Step by step: setting the lattice parameter a of GaIn3P4 (Amm2) with the share of P replaced by Se

For GaIn3P4 (Amm2), we want to find the share of P replaced by Se at which the lattice parameter a comes to 4.2012 Å, within 0.0070 Å. We answer this with calculations using r2SCAN in VASP 6.6.1. We cannot choose any setting we like here. The only ones we can run are 0, 6.25, 12.5 and 25 %.

The search starts at 6.25 %, where the result is 4.1332 Å.
So far the value is too low. To learn which way to move, we need a second point, and we take it at 0 %. The result is 4.0934 Å.
If we draw a straight line through the last two results, it meets the target at roughly 16.9 %. We take the closest available setting, 12.5 %, and get 4.1881 Å.
We are closer now, though not yet there. Continuing the same way to 25 % gives 4.2233 Å.
The search ends without a matching setting. The target of 4.2012 Å lies between the results for 12.5 % and 25 %, which are neighbouring settings, but neither result is within the tolerance. The closer of the two is 12.5 %, with 4.1881 Å. A straight line between the two results would reach the target at about 17.2 %.